### Mean nearest-neighbour distance across crystals that contain nitrogen

The question is which of 11 crystals that contain nitrogen has a mean nearest-neighbour distance of 2.2173 Å, within 0.0300 Å. I calculated the mean nearest-neighbour distance for one candidate at a time, with SevenNet-l3i5 in SevenNet. For all candidates, the mean atomic mass is known beforehand:

| candidate | structure | mean atomic mass (u) |
|---|---|---|
| Sc2AlInN4 | Cmmm | 35.97 |
| MgN2O6 | Pa-3 | 16.48 |
| AlGa2N3 | Cm | 34.74 |
| Hf4VCN4 | R3m | 83.29 |
| MoN | zinc blende | 54.98 |
| ScAlGa2N4 | Pm | 33.43 |
| CuCSN | P6_3mc | 30.41 |
| Ga3AlN4 | C2/m | 36.52 |
| AlGaIn2N4 | R3m | 47.80 |
| VMoN2 | Pmm2 | 43.73 |
| AlIn3N4 | P-43m | 53.43 |

The choice was guided by earlier results for crystals that contain nitrogen. In those, a higher mean atomic mass mostly came with a larger mean nearest-neighbour distance.

1. The first candidate is AlIn3N4. Its mean nearest-neighbour distance comes out as 2.0234 Å.
2. The value is too low. Next came MoN, with a higher mean atomic mass of 54.98 u. That gives 2.0243 Å.
3. This falls short. Hf4VCN4 has a higher mean atomic mass, 83.29 u, so I tried it next. It gives 2.2152 Å.

So this is the crystal that meets 2.2173 Å.